**Screening crystals of three elements for a target transverse speed of sound**

This example shows how to search 11 crystals of three elements for a transverse speed of sound of 4.87 km/s, to within 0.10 km/s, by calculating the transverse speed of sound of one candidate at a time with MACE-MPA-0 in MACE.

Here is the mean nearest-neighbour distance of each candidate, as found in earlier calculations.

```
candidate          mean nearest-neighbour distance (Å)
SrCa2Te3 (C2/c)                                 3.2140
Ta2Al5Ru (P4/mmm)                               2.6891
MgSiAs2 (R-3m)                                  2.6022
ZnSiO3 (Pnma)                                   1.8514
ZrCrN2 (R-3m)                                   2.1457
Mn2FeCo5 (I4/mmm)                               2.4693
Zn7CuO8 (Amm2)                                  1.9944
Al6Ni5Rh (P4/mmm)                               2.5082
LiAu2Pt (P2/m)                                  2.7797
PdPt5Ge3 (Amm2)                                 2.5152
Cu4PbP10 (R3m)                                  2.2521
```

Among crystals of three elements, a larger mean nearest-neighbour distance has mostly gone with a lower transverse speed of sound in earlier results, and this helps us decide what to try next. We begin with PdPt5Ge3, which gives a transverse speed of sound of 1.45 km/s. We are below the target, so we go to ZnSiO3, whose mean nearest-neighbour distance is smaller at 1.8514 Å. This gives 4.84 km/s. That is close enough to the target of 4.87 km/s, so the search ends with this crystal.